In this example we wanted to know at which share of S replaced by Se the lattice parameter c of MgCdS2 (P3m1) reached 6.94 Å, within 0.02 Å. We answered this with MACE-MPA-0 calculations in MACE 0.3.16. We restricted ourselves to 0, 16.7, 66.7, 83.3 and 100 %, because no calculations could be carried out at any other setting.

Our first run was at 100 %. It gave 7.04 Å. We had started at one end of the range, and the result there was already too high. Because no setting lay further out on that side, the search could only continue in the other direction. The next run used 83.3 % and returned 6.99 Å.

A straight line through the last two runs reached the target at about 67 %. The nearest setting available was 66.7 %, which gave 6.93 Å. This met the target of 6.94 Å within the tolerance, so we stopped.